Here is how I looked for the biaxial strain in the (001) plane that brings the volume per atom of MgZnF4 (Cmmm) to 10.63 Å³, within 0.02 Å³. All runs used LDA in VASP. Keep in mind that the calculations can only be done at -2.25, -1.5, -0.75 and 0 %.

The run at −0.75 % came first, with 10.67 Å³.

With the current value too high, and given that stretching a crystal usually gives it more volume, the sensible next step was −1.5 %. It produced 10.58 Å³. Neither of the adjacent settings −1.5 % and −0.75 % gets within the tolerance, although 10.63 Å³ lies between what they give. The best of them is −0.75 %, with 10.67 Å³. By linear interpolation the target would be reached at about −1.08 %, which is not one of the available settings.